Selection of a crystal by minimum optical phonon frequency from crystals that contain chlorine

Which of 9 crystals that contain chlorine has a minimum optical phonon frequency of 52 cm⁻¹, within 4 cm⁻¹? The minimum optical phonon frequency is calculated with PBE+D3(BJ) in VASP, one candidate at a time.

Earlier calculations give the bulk modulus of each candidate:

```
candidate	bulk modulus (GPa)
MgCl2 (Pmma)	21
ZrHfI4Cl4 (P2)	10
Cu2ICl (P4mm)	25
Mg2CdCl6 (C2/m)	22
CdCl2 (R-3m)	22
HgICl (P-4m2)	16
InSbI3Cl3 (P3)	11
ZrHfCl4F4 (P2)	10
ScNbP2Cl2 (Pm)	83
```

For crystals that contain chlorine, earlier results link a higher bulk modulus to a higher minimum optical phonon frequency in most cases. Candidates are chosen with this in mind.

The calculation for HgICl comes first and yields 11 cm⁻¹. Since the value is below the target, the search moves to a higher bulk modulus. Mg2CdCl6, at 22 GPa, yields 49 cm⁻¹. The crystal meets the criterion, so no further candidate is needed. Total: two runs.